Goal of this workflow: a mean nearest-neighbour distance of 2.003 Å (within 0.001 Å) for SrTi2PbO6 (Pmm2), reached by adjusting the strain along [010] under uniaxial stress. Each run is a PBE calculation in VASP 6.6.1. The settings available for a run are 0, +1.2, +2.4 and +3.6 %, and nothing in between.

We start at 0 % and get 1.997 Å. We know that stretching a crystal usually moves its atoms apart. With the current value too low, the workflow steps to +2.4 % and obtains 2.005 Å.

With the target bracketed by 0 % and +2.4 %, we pick +1.2 % from the range between them and obtain 2.000 Å. The closest result is 2.005 Å, from +2.4 %, but it is still outside the tolerance. The target 2.003 Å lies between the results for the neighbouring settings +1.2 % and +2.4 %, and a linear estimate places it at about +1.9 %.